The question is at which biaxial strain in the (001) plane the volume per atom of NbP (I4_1md) reaches 15.473 Å³, within 0.010 Å³. I approached it with PBEsol calculations in VASP 6.6.1. Calculations can only be run at the following settings: -0.5, 0, +0.5 and +1 %.

At 0 %, the calculation gives 15.535 Å³. Because stretching a crystal usually gives it more volume, and the current value is too high, the appropriate next step is −0.5 %. The run there gives 15.467 Å³. This lies within the tolerance, so the search ends here. If one interpolates between the runs, a value of exactly 15.473 Å³ corresponds to about −0.456 %.